# A search of crystals of space group Pm-3m that contain fluorine for a given entropy at 298 K

Which of 11 crystals of space group Pm-3m that contain fluorine reaches an entropy at 298 K of 43.0 J/(K·mol of atoms), within 0.5 J/(K·mol of atoms)? Candidates are calculated one after another with PET-OMAD-S in UPET. Earlier calculations give the mean nearest-neighbour distance for each candidate:

```
candidate  mean nearest-neighbour distance (Å)
Sr3CaF8                                   2.42
CsRb3F4                                   2.86
RbK3F4                                    2.70
K4HF3                                     2.68
CsK3F4                                    2.77
Ba3PbF8                                   2.61
Rb3KF4                                    2.78
Cs3RbF4                                   2.94
CdPb3F8                                   2.42
BaSr3F8                                   2.52
Ba3SrF8                                   2.57
```

The choice is guided by earlier results for crystals of space group Pm-3m that contain fluorine: where the mean nearest-neighbour distance is larger, the entropy at 298 K is mostly higher as well. The search starts with Rb3KF4: entropy at 298 K is 39.6 J/(K·mol of atoms). The result is below target. Next is CsRb3F4, with a larger mean nearest-neighbour distance of 2.86 Å, giving 42.7 J/(K·mol of atoms). This is close enough to 43.0 J/(K·mol of atoms). The crystal sought has been found after two runs.